For Na4SeS (P4/mmm), the biaxial strain in the (001) plane is varied until the band gap equals 2.11 eV within 0.01 eV. Each run uses PBEsol in Quantum ESPRESSO 7.5. The settings at which a run can be performed are -2, -1, 0, +1 and +2 %, and no intermediate values are available.

Starting point: +2 %, with a result of 2.09 eV.

Because the starting setting lies at the edge of the range and its result is too low, the remaining settings all lie on one side. Of these, +1 % is run next and yields 2.14 eV. Between +1 % and +2 % there is no further setting, and the target of 2.11 eV lies between their two results. Neither result is within the tolerance. The best available result is 2.09 eV for +2 %. A straight line through both results crosses 2.11 eV at about +1.6 %.